## Picking out one of the crystals that contain chlorine by its refractive index

Here we have 16 crystals that contain chlorine, and we want the one whose refractive index is 2.034, within 0.020. We'll compute refractive index candidate by candidate with PBEsol in Quantum ESPRESSO. Earlier calculations give us the minimum direct gap for each candidate, listed here:

| candidate | minimum direct gap (eV) |
|---|---|
| CsCl (zinc blende) | 4.8 |
| TlBiCl4 (Cmmm) | 1.6 |
| NaCl (rock salt) | 5.0 |
| KClO3 (P2_1/m) | 5.4 |
| KCl (CsCl type) | 5.2 |
| CsKCl2 (R-3m) | 4.9 |
| Rb3BrCl2 (P-3m1) | 4.4 |
| YClO (P4/nmm) | 4.9 |
| Sr3AsCl3 (Pm-3m) | 1.5 |
| Rb2TeCl6 (Fm-3m) | 2.7 |
| Li4NCl (R-3m) | 1.9 |
| K2PtCl6 (Fm-3m) | 1.7 |
| Ca3PCl3 (Pm-3m) | 1.7 |
| Na2TiCl6 (Fm-3m) | 1.9 |
| Sr2BN2Cl (R-3m) | 2.9 |
| CsKNaYCl6 (F-43m) | 5.0 |

So to pick the next candidate, we lean on what earlier results show for crystals that contain chlorine: those with a larger minimum direct gap mostly have a lower refractive index.

Starting with CsKCl2, the result is 1.571. Since the result is below the target, we pick Na2TiCl6 with its smaller minimum direct gap of 1.9 eV. That gives 1.954. This is too low. A crystal with a smaller minimum direct gap is next. This is Sr3AsCl3, with a minimum direct gap of 1.5 eV. It gives 2.125. Too high. Next is K2PtCl6, whose minimum direct gap is larger at 1.7 eV, and it gives 1.855. Too low. Next is TlBiCl4, whose minimum direct gap is smaller at 1.6 eV, and it gives 2.033. So the search stops here: this crystal is the one, found after five runs.